A crystal with a target minimum optical phonon frequency among crystals that contain indium

Which of 14 crystals that contain indium has a minimum optical phonon frequency of 81.10 cm⁻¹, within 4.00 cm⁻¹? I calculated the minimum optical phonon frequency for one candidate at a time, using PBE+D3(BJ) in CP2K. Earlier calculations already give the volume per atom of every candidate. They are listed below.

```
candidate   structure  volume per atom (Å³)
LiInO2           R-3m                 11.10
GaInO3            R-3                 11.55
AlIn2Sb3         P3m1                 33.21
In2PN           P-4m2                 20.50
In4AsP3          Amm2                 26.52
GaInO3       P6_3/mmc                 11.96
GaInCu2O4       P-3m1                 12.70
In3Sb2P         I-4m2                 32.02
CaIn2Si2         P4mm                 27.36
GaInSb2           R3m                 32.35
In2TeS2        I4/mmm                 23.62
InPb2          I4/mmm                 29.87
Cs2InAgCl6      Fm-3m                 29.22
Ga2InN3         I-4m2                 13.00
```

The choice of candidates rests on earlier results for crystals that contain indium: those with a larger volume per atom mostly have a lower minimum optical phonon frequency. For GaInSb2, the first candidate, the result is 41.13 cm⁻¹. The value is too low, so a smaller volume per atom is needed. In2TeS2, at 23.62 Å³, gives 46.01 cm⁻¹. Below the target. Ga2InN3 has a smaller volume per atom, 13.00 Å³, and gives 117.68 cm⁻¹. A straight line through the last two results puts the target at a volume per atom of about 18.42 Å³. Of those left, In2PN comes nearest (20.50 Å³), and it gives 83.23 cm⁻¹. This crystal is the one being sought, so the search ends after four runs.